Here is how I searched 9 crystals of four elements for a band gap of 1.42 eV, within 0.10 eV. The runs used r2SCAN in VASP, one candidate at a time.

These are the known mean atomic masses of the candidates:

| candidate | structure | mean atomic mass (u) |
|---|---|---|
| HfSi2SnO8 | Immm | 40.11 |
| ZrTaInC | P-6m2 | 99.75 |
| Cd4SiGeO8 | P2/m | 48.45 |
| Ta6AlGeC4 | P-6m2 | 102.78 |
| Al3CoNiCu | Cmcm | 43.69 |
| Mg4AsBr3Cl2 | P-62m | 48.28 |
| Al3GaSb2As2 | P3m1 | 68.00 |
| Y2AlBN4 | Cm | 33.95 |
| Nb2VWO8 | Cmm2 | 45.72 |

Earlier results for crystals of four elements show that those with a higher mean atomic mass mostly have a smaller band gap. I used that to pick the next candidate.

1. I started with Ta6AlGeC4, which gave 0.00 eV.
2. Too low. Next was ZrTaInC, with a lower mean atomic mass of 99.75 u. The result was 0.00 eV.
3. That is too low, so I picked a crystal with a lower mean atomic mass: Cd4SiGeO8, at 48.45 u. It gave 1.38 eV.

This one fits, so I stopped here.